### The shear strain between [110] and [001] at which GaSb (zinc blende) reaches a target mean nearest-neighbour distance

The question here is which shear strain between [110] and [001] sets the mean nearest-neighbour distance of GaSb (zinc blende) to 2.661 Å, within 0.001 Å, and we answer it with PBEsol calculations in SIESTA 5.4.2. Only the settings 0, +0.75, +1.5 and +2.25 % are open to calculation.

At 0 %, the first run yields 2.664 Å. A first result above the target at the outermost setting leaves only one direction open. The search therefore turns to +1.5 % and finds 2.657 Å.

A straight line through the two latest results crosses the target near +0.64 %. We therefore calculate at +0.75 %, the nearest setting, and get 2.661 Å. The value falls within the tolerance, and the search concludes here.